At which biaxial strain in the (001) plane does the mean nearest-neighbour distance of BaHf2PbO6 (P4/mmm) attain 2.262 Å, within a tolerance of 0.001 Å? This question is addressed by SevenNet-0 calculations in SevenNet. Runs could be performed exclusively at -1.6, -0.8, 0, +0.8 and +1.6 %, and no intermediate settings were considered.

A first calculation is made at 0 %, giving 2.258 Å. The value obtained so far is too low. Since stretching a crystal usually moves its atoms apart, the next run used +1.6 %, which gave 2.267 Å.

From a linear estimate through the last two points, the target is expected near +0.71 %. We therefore run at +0.8 %, the closest available setting, and obtain 2.262 Å. The result agrees with the target of 2.262 Å within the tolerance, which concludes the search.